## Target minimum direct gap for SiO2 (Ima2): search over biaxial strain in the (001) plane

The aim is to find the biaxial strain in the (001) plane at which the minimum direct gap of SiO2 (Ima2) reaches 6.744 eV, within 0.050 eV. This is determined by calculations with PBE in GPAW 26.7.0. Structural relaxation preceded these calculations and was carried out with PBEsol. Calculations are available only at the following settings: -1.6, -0.8, 0, +0.8 and +1.6 %.

At 0 %, the first run yields 6.923 eV.
The value is too high. One run does not indicate the direction, so a second run follows at −1.6 %, giving 6.958 eV.
The step went the wrong way, so the search turns to +0.8 %, on the opposite side. The result is 6.827 eV.
A straight line through the last two runs reaches the target at about +2.32 %. The nearest available setting is +1.6 %, which gives 6.590 eV.
The target of 6.744 eV falls between the results for +0.8 % and +1.6 %, which are neighbouring settings. Both results miss it by more than the tolerance. The nearest is +0.8 %, which gives 6.827 eV. On a straight line between the two, the target corresponds to roughly +1.08 %.